### Locating the biaxial strain in the (111) plane at which Sr2ZrTiO6 (Fm-3m) reached the desired volume per atom

The search concerned Sr2ZrTiO6 (Fm-3m): at which biaxial strain in the (111) plane would its volume per atom be 13.46 Å³, within 0.03 Å³? It was carried out with rigid-ion Morse in LAMMPS 22 Jul 2025. Calculations could be performed at -2, -1, 0, +1 and +2 %, and at these settings alone.

The first run, at 0 %, gave 13.15 Å³.

The current result was too low. As stretching a crystal usually gives it more volume, the setting was moved to +1 %, where the value came out at 13.31 Å³.

A straight line through the last two runs reached the target at about +1.9 %. The nearest available setting was +2 %, which gave 13.48 Å³.

It fell within the tolerance, so the search stopped at this point.